The question here is which strain along [0001] under uniaxial stress gives Be (hcp) a basal-plane product of resistivity and mean free path of 17.36 ×10⁻¹⁶ Ω m², within 0.20 ×10⁻¹⁶ Ω m². We calculate the basal-plane product of resistivity and mean free path with PBEsol, using the unnamed plane-wave code. Only the settings -2.4, -1.2, 0, +1.2 and +2.4 % are open to us for calculations.

We start at +2.4 % and obtain 19.75 ×10⁻¹⁶ Ω m². I start at one end of the range, and the result is too high. This leaves settings on one side only. With +1.2 %, the value becomes 18.56 ×10⁻¹⁶ Ω m². A straight line through the last two runs reaches the target at about 0.0 %. The nearest available setting is 0 %, which gives 17.45 ×10⁻¹⁶ Ω m². The result falls within the tolerance, so no further run is needed.